The question is at which pressure the density of Mo2Si5C7 (R3m) reaches 4.450 g/cm³, within 0.008 g/cm³. I answer it with SevenNet-l3i5 calculations in SevenNet 0.13.0. My calculations are restricted to the settings 0, 2, 4 and 8 GPa, so I cannot evaluate any value in between.

I start at 4 GPa. The result is 4.490 g/cm³. The result so far is too high. Since pressure raises the density, I move to 0 GPa, which gives 4.405 g/cm³. From a straight line through the last two results, I expect the target near 2.1 GPa. At 2 GPa, the nearest setting I can use, the result is 4.449 g/cm³. This is close enough to 4.450 g/cm³, so no further run is needed.